## Adjusting the biaxial strain in the (001) plane to obtain a target volume per atom for ZnO (P4/mmm)

The aim was to find the biaxial strain in the (001) plane at which the volume per atom of ZnO (P4/mmm) reached 13.6 Å³ within 0.1 Å³. This was determined from rVV10 calculations in the unnamed plane-wave code. The grid of settings comprised -2.4, -1.2, 0, +1.2 and +2.4 % only.

The search began at +1.2 %, where the value was 14.8 Å³. The value obtained so far was too high. Since stretching a crystal usually gives it more volume, the next run used 0 %, which gave 14.4 Å³. A straight line through the last two runs reached the target at about -2.4 %. The nearest available setting was -2.4 %, which gave 13.7 Å³. This lay close enough to the target of 13.6 Å³, and the search stopped after three runs.